We search 16 films with (10-10) faces for a density of states near the Fermi level of 2.0 states/eV per atom, within 0.1 states/eV per atom, calculating one candidate at a time with PBE in CP2K 2026.2. From earlier calculations we already have the mean nearest-neighbour distance of each candidate, and we put them in a table.

```
candidate         crystal structure                     film  mean nearest-neighbour distance (Å)
Pd3Te4S2(10-10)                   –   10 Å, S at the surface                                 2.58
ZrTi2(10-10)                 P6/mmm                    4.0 Å                                 2.70
CoAuAs2(10-10)                P-3m1                    6.7 Å                                 2.43
HfTa2C3(10-10)                P-3m1                   11.0 Å                                 2.11
Al3Pt2(10-10)                     –  11 Å, Al at the surface                                 2.49
Sc(10-10)                       hcp                   11.5 Å                                 3.15
InB2P3(10-10)                     –   8 Å, In at the surface                                 2.08
TiMoN2(10-10)                 P-3m1                    7.4 Å                                 2.09
Pd3Te4Se2(10-10)                  –  10 Å, Se at the surface                                 2.64
Ta2Nb4C3(10-10)                   –   8 Å, Ta at the surface                                 2.14
AlNi(10-10)                    R-3m                    3.9 Å                                 2.41
TaN(10-10)                    P-62m                   16.6 Å                                 2.08
MoC(10-10)                        –    8 Å, C at the surface                                 2.13
Nb4Mo2C3(10-10)                   –   8 Å, Mo at the surface                                 2.13
Pd(10-10)                         –   9 Å, Pd at the surface                                 2.66
TiWN2(10-10)                  P-3m1                    9.8 Å                                 2.05
```

Here the mean nearest-neighbour distance helps us. For films with (10-10) faces, earlier results show that a larger mean nearest-neighbour distance mostly means a higher density of states near the Fermi level, so we pick candidates accordingly.

First up is Al3Pt2(10-10). It comes out at 0.3 states/eV per atom. That is too low, so we pick a crystal with a larger mean nearest-neighbour distance: Sc(10-10), at 3.15 Å, which gives 2.0 states/eV per atom. This crystal meets 2.0 states/eV per atom, and we need to look no further.